This search goes through 13 crystals of three elements to find a Fermi velocity of 9.29 ×10⁵ m/s, within 0.30 ×10⁵ m/s. We calculate the Fermi velocity with PBE+D3(BJ) in CP2K for one crystal at a time.

The following table shows the mean atomic mass, known in advance for every candidate.

| candidate | structure | mean atomic mass (u) |
|---|---|---|
| InAgAu2 | P-6m2 | 154 |
| Zn2BiBr | R3m | 105 |
| AgAu2Ge | P-6m2 | 144 |
| AgAu2Sn | F-43m | 155 |
| BaAlGa | P-6m2 | 78 |
| Ag2HN | R3m | 58 |
| ZnInAs | half-Heusler | 85 |
| AgAu2Sn | P-6m2 | 155 |
| Hg2AsI | P3m1 | 151 |
| Hg2AsBr | P3m1 | 139 |
| CdGeP2 | R3m | 62 |
| Ag2HgSi | F-43m | 111 |
| Cu2AsCl | P3m1 | 59 |

To choose among the candidates, the search uses what earlier results show for crystals of three elements, namely that a higher mean atomic mass mostly comes with a higher Fermi velocity. The search starts with BaAlGa, whose Fermi velocity comes out as 3.05 ×10⁵ m/s. Too low, so we pick a crystal with a higher mean atomic mass, namely AgAu2Sn (F-43m) at 155 u. It yields 9.34 ×10⁵ m/s. This crystal is therefore the one the search looks for.